This section asks one question. What biaxial strain in the (110) plane gives GaBP2 (P-4m2) a volume per atom of 15.681 Å³, within 0.030 Å³? Runs with PET-OMat-S in UPET settle it. Only the settings -1.2, 0, +1.2 and +2.4 % are available for runs.

The first run, at 0 %, gives 15.914 Å³. A value that is too high calls for a change of setting. Since stretching a crystal usually gives it more volume, the change went toward -1.2 %. This gave 15.678 Å³. The result lies within the tolerance. No further runs are needed. An interpolation between the runs gives about -1.18 % for exactly 15.681 Å³.